The target is a strain normal to the plane of −0.67 % for SiGeSn (Imm2), within 0.20 %, and the setting to be found is the biaxial strain in the (100) plane. All runs use GFN1-xTB in tblite 0.8.0. The available settings are limited to -1.6, -0.8, +0.8 and +1.6 %, and no runs are possible between or beyond them.

The search begins at −1.6 %. The result is 1.64 %. So far the result is too high. It is known that a crystal that is stretched in a plane usually gets thinner across it, and this points to +0.8 % as the next setting. That run gives −0.76 %. With this result inside the tolerance, the search for −0.67 % is complete after two runs. By interpolation between the runs, the setting for exactly −0.67 % is about +0.710 %.